Looking through crystals that contain gallium for the right bulk modulus

Here is the search for a bulk modulus of 90.0 GPa, within 5.0 GPa, among 13 crystals that contain gallium. Each candidate was calculated in turn with MACE-MPA-0 in MACE. The table below collects the volume per atom of the candidates from earlier calculations.

\begin{tabular}{lr}
\hline
candidate & volume per atom (Å³) \\
\hline
Ga3B3AsN5 (Cm) & 11.64 \\
GaAuGeTe4 (I-4) & 31.92 \\
Sc2AlGaSe6 (R3) & 23.65 \\
HfTaGaCo3 (P-6m2) & 13.59 \\
Ga3InSb2P2 (Pm) & 26.56 \\
Lu4ScAl2GaO12 (R3) & 11.67 \\
Ga2CuSiN4 (P-6m2) & 10.48 \\
ScAl2GaN4 (P3m1) & 11.80 \\
GaBPN (P3m1) & 12.17 \\
GaB5Sb5As (Cm) & 19.33 \\
MgAlGa3CdS8 (R3m) & 20.00 \\
Ga4Fe (Im-3m) & 16.70 \\
GaCuSn2O6 (R3) & 11.76 \\
\hline
\end{tabular}

To choose, I relied on what earlier results show for crystals that contain gallium: where the volume per atom is larger, the bulk modulus is mostly lower. Starting with Ga3InSb2P2, I got a bulk modulus of 53.5 GPa. Since the result was too low, I moved to a crystal with a smaller volume per atom, Sc2AlGaSe6 (23.65 Å³), and got 47.2 GPa. For Sc2AlGaSe6 the result went the opposite way from what the volume per atom suggested, so the volume per atom is not the only factor. To bring the value up, I chose Ga4Fe, with a smaller volume per atom of 16.70 Å³, and it gave 92.2 GPa. So the answer is Ga4Fe, at 92.2 GPa. It took three runs.